### Crystals that contain nitrogen: a search on minimum direct gap

There are 14 crystals that contain nitrogen to choose from. We want one whose minimum direct gap is 3.037 eV, to within 0.100 eV. The minimum direct gap is calculated for each candidate in turn, with ABINIT 10.8.3 at the LDA level. Before these calculations, all structures had been relaxed with r2SCAN. The table below gives the known mean atomic mass of each candidate.

| candidate | mean atomic mass (u) |
|---|---|
| YSc2InN4 (Cmmm) | 43.71 |
| YGa5N6 (P-3m1) | 43.46 |
| Al2BN3 (P6_3mc) | 17.80 |
| Sc4InN5 (I4/m) | 36.47 |
| YSc3In4N8 (P3m1) | 49.69 |
| YSc2AlN4 (Pmm2) | 32.73 |
| Zr2N2O (I4/mmm) | 45.29 |
| MgGeN2 (R-3m) | 31.24 |
| YAl4N5 (I4/m) | 26.69 |
| Sc3GaIn4N8 (P3m1) | 48.50 |
| RbN3 (P4/mmm) | 31.87 |
| YSc2AlN4 (Cm) | 32.73 |
| GaAl3N4 (P-43m) | 25.84 |
| Ga2InN3 (P6_3mc) | 49.38 |

Among crystals that contain nitrogen, a higher mean atomic mass mostly goes with a smaller minimum direct gap. This comes from earlier results. It helps us pick the next candidate.

The first candidate is YGa5N6. Its minimum direct gap comes out as 0.705 eV. Below target. The next choice is YAl4N5, with a lower mean atomic mass of 26.69 u. Its result is 2.591 eV. From a linear estimate, the target sits at a mean atomic mass of about 22.72 u. GaAl3N4 (25.84 u) is the closest candidate left. We get 3.394 eV. After three runs, the search ends without a match. The results point to a mean atomic mass between 25.84 u and 26.69 u for the wanted crystal. No candidate left to try has a mean atomic mass in that window. The nearest value came from GaAl3N4, with 3.394 eV.